Finding the thickness of a film with (001) faces that gives SrF2 (Pnma) a desired band gap

Calculations with PBE0@PBE in GPAW 26.7.0 are used to determine the thickness of a film with (001) faces at which SrF2 (Pnma) reaches a band gap of 9.06 eV, allowing a deviation of 0.05 eV. The calculations start from crystal structures that had already been relaxed with PBEsol. Calculations are available only at 3.7, 7.4, 11.1 and 14.8 Å, so the answer can be given only in terms of these settings.

The first setting tried is 3.7 Å, which gives 9.75 eV.

The opening run used a setting at the limit of the range, and its value turned out to be too high. This left only one side of the range open, so the search moved on to 11.1 Å, where the value was 8.82 eV.

Since the target falls between the results at 3.7 Å and 11.1 Å, a setting between them, 7.4 Å, is tried next, giving 9.04 eV.

The result is thus within the tolerance, which concludes the search after three runs.